Screening crystals that contain lanthanum by maximum zone-centre phonon frequency without LO shift

The task: find, among 10 crystals that contain lanthanum, a crystal whose maximum zone-centre phonon frequency without LO shift equals 686.4 cm⁻¹ to within 20.0 cm⁻¹. MACE-MPA-0 calculations in MACE 0.3.16 handle one candidate at a time.

Earlier calculations give the bulk modulus of each candidate, as the following table lists.

```
candidate,structure,bulk modulus (GPa)
LaCuPO,R-3m,113.3
La2AlGaO6,P4/mmm,196.2
La2AlGaO6,R-3,180.2
LaMg2SbO6,R-3,133.3
LaFe2As2,I4/mmm,122.3
LaTiRu2O6,R3,173.7
Ba2LaVCu2O8,P4/mmm,103.5
LaGd3S6,P3m1,65.4
NaLaRu2O6,P4/mmm,172.2
LaAl2Ga5O12,R3,183.8
```

Earlier results for crystals that contain lanthanum show that those with a higher bulk modulus mostly have a higher maximum zone-centre phonon frequency without LO shift. We use this to guide the choice.

The first candidate is LaCuPO, and its maximum zone-centre phonon frequency without LO shift comes out as 383.2 cm⁻¹. The value lies below the target, so the next candidate has a higher bulk modulus: La2AlGaO6 (R-3) at 180.2 GPa, giving 687.6 cm⁻¹. The result satisfies the target 686.4 cm⁻¹, so the search ends here. It takes two runs.